Finding the biaxial strain in the (001) plane that gives SnS (Pnma) a target minimum optical phonon frequency

The aim was a minimum optical phonon frequency of 33.46 cm⁻¹ for SnS (Pnma), to within 0.40 cm⁻¹, by adjusting the biaxial strain in the (001) plane. The calculations used MACE-MPA-0 in MACE. Runs are possible at -3, -1.5, 0, +1.5 and +3 % and at no other settings.

At 0 %, the calculation gives 28.26 cm⁻¹. Because the result is too low and the trend is not yet known, I ran a second calculation at +1.5 %. The result was 25.03 cm⁻¹.

Linearly, the target would be reached at about -2.4 %. The nearest setting available is -3 %, and it yields 33.20 cm⁻¹. The result is within the tolerance, which ends the search after three runs.